Calculations at the PBE level with Quantum ESPRESSO 7.5 were used to find the biaxial strain in the (001) plane for which the mean nearest-neighbour distance of ZrHfO4 (P-4m2) equals 2.089 Å to within 0.002 Å. The search is limited to the values 0, +1.2, +2.4 and +3.6 %, at which calculations can be performed.

The first calculation, performed at 0 %, yielded 2.076 Å. The value obtained so far was too low. Since stretching a crystal usually moves its atoms apart, the search moved to +2.4 %, which gave 2.099 Å.

Linear estimation from the last two runs gives approximately +1.4 %. The calculation was therefore performed at +1.2 %, the nearest setting available, and gave 2.088 Å. Agreement within the tolerance was thereby reached after three runs, and the search was ended.